### Searching crystals that contain magnesium for a target band gap

In this example we search 11 crystals that contain magnesium for a band gap of 4.2 eV, allowing 0.1 eV, and we calculate the band gap of one candidate at a time with r2SCAN in VASP.

The table below lists the mean atomic mass of every candidate, which is known in advance.

| candidate | structure | mean atomic mass (u) |
|---|---|---|
| MgS | zinc blende | 28 |
| MgTe | zinc blende | 76 |
| MgZnTe2 | P-4m2 | 86 |
| NaMgI3 | cubic perovskite | 86 |
| MgTe | P6_3/mmc | 76 |
| KMgI3 | cubic perovskite | 89 |
| Mg2C3 | C2/m | 17 |
| Mg3CdTe4 | Cmmm | 87 |
| Mg3MoN4 | Pmn2_1 | 28 |
| MgSe | zinc blende | 52 |
| MgZn7O8 | P3m1 | 38 |

Earlier results for crystals that contain magnesium show that those with a higher mean atomic mass mostly have a smaller band gap, and this guides our choice among the candidates.

Beginning with MgTe (zinc blende), we find a band gap of 3.1 eV.

Since the value is too low, the search turns to a lower mean atomic mass, choosing MgSe (52 u). It gives 3.3 eV.

As the last result is too low, we pick MgS, whose mean atomic mass of 28 u is lower, and find 4.2 eV.

That falls within the tolerance, so the search ends here with this crystal after three runs.